Aim: among 9 crystals that contain rubidium, find one with a volume per atom of 19.22 Å³, within 0.30 Å³. Candidates are calculated one by one with PBE+U in VASP.

Known in advance for all candidates: the mean atomic mass.

| candidate | structure | mean atomic mass (u) |
|---|---|---|
| CsRbVO3 | Cmce | 52.9 |
| CsRb2EuBi4 | Cmcm | 161.5 |
| Rb2CrI6O18 | P-1 | 47.1 |
| Rb2InNiF6 | Fm-3m | 45.8 |
| RbMgNiF6 | Imma | 31.4 |
| Rb2InFeF6 | Fm-3m | 45.6 |
| Rb4Mg3NiF12 | Cmmm | 35.1 |
| Rb2V3AgF12 | C2/m | 36.6 |
| Rb2Fe3AgF12 | C2/m | 37.5 |

Guide for the search: in crystals that contain rubidium, earlier results pair a higher mean atomic mass mostly with a larger volume per atom.

Starting with CsRbVO3, the volume per atom comes out as 22.20 Å³. Since the value is above the target, Rb2Fe3AgF12 follows, with its lower mean atomic mass of 37.5 u. It gives 16.74 Å³. The last two results, joined by a straight line, place the target near a mean atomic mass of 44.5 u. Of the remaining candidates, Rb2InFeF6 (45.6 u) is closest. Result 19.07 Å³. This crystal is the one sought. Search complete.